## Band gap of W2SeS3 (single layer) as a function of strain along a shortest lattice vector under uniaxial stress

We look for the strain along a shortest lattice vector under uniaxial stress at which W2SeS3 (single layer) has a band gap of 2.038 eV, within 0.020 eV. The runs use GFN1-xTB in tblite. Admissible settings: -1.5, 0, +1.5 and +3 %. No intermediate values can be computed.

The search begins at 0 %, where the value is 2.140 eV. Too high. To find the direction, a second run follows at +3 %, with the result 1.913 eV. A line through the last two points meets the target at about +1.3 %. The run at +1.5 %, the nearest setting, yields 2.038 eV. This meets the target 2.038 eV within the tolerance. The search ends, having taken three runs.

All runs are summarised below, in the order of execution.

\begin{tabular}{lr}
\hline
strain (\%) & band gap (eV) \\
\hline
0 & 2.140 \\
3 & 1.913 \\
1.5 & 2.038 \\
\hline
\end{tabular}